## Finding the pressure that gives LiBr (rock salt) the wanted volume per atom

The question is at which pressure the volume per atom of LiBr (rock salt) reaches 17.9 Å³, within 0.3 Å³. We answer it with PBE calculations in Quantum ESPRESSO. We can only run the calculation at a fixed set of settings, namely 0, 5, 10 and 15 GPa.

The first run, at 0 GPa, gives 20.9 Å³. The current value is too high. It is known that pressure lowers the volume per atom. Following that, the next setting is 5 GPa, with a result of 18.1 Å³. So the result falls within the tolerance, and the search is finished after two runs.